Using r2SCAN in VASP 6.6.1, we go through 12 crystals of three elements one at a time, looking for a formation energy of −2.533 eV/atom within 0.100 eV/atom. Earlier calculations give us the mean nearest-neighbour distance of every candidate, listed below.

| candidate | structure | mean nearest-neighbour distance (Å) |
|---|---|---|
| HfTaN2 | P-6m2 | 2.2196 |
| SiP2O7 | P6_3/m | 1.5396 |
| CaCO3 | Pnma | 1.5040 |
| W2MoSe9 | Cmmm | 2.4592 |
| Li2CdPb | P-6m2 | 2.6943 |
| SnPbSe2 | P4/mmm | 3.0453 |
| Si2GeSn | Cm | 2.4414 |
| Y3NbO7 | Cmcm | 2.0859 |
| CaRu2P2 | I4/mmm | 2.4919 |
| Sn2Pb3O7 | Cmcm | 2.1694 |
| Cu3Sb2P4 | P-43m | 2.4905 |
| NbRu6Mo | P4/mmm | 2.6998 |

We can use a trend from earlier results. For crystals of three elements, the formation energy is mostly higher where the mean nearest-neighbour distance is larger.

Our first calculation, for Si2GeSn, gives 0.117 eV/atom. That is too high, so next we take a crystal with a smaller mean nearest-neighbour distance: SiP2O7, whose mean nearest-neighbour distance is 1.5396 Å. It gives −2.560 eV/atom. This crystal meets the target, and we stop after two runs.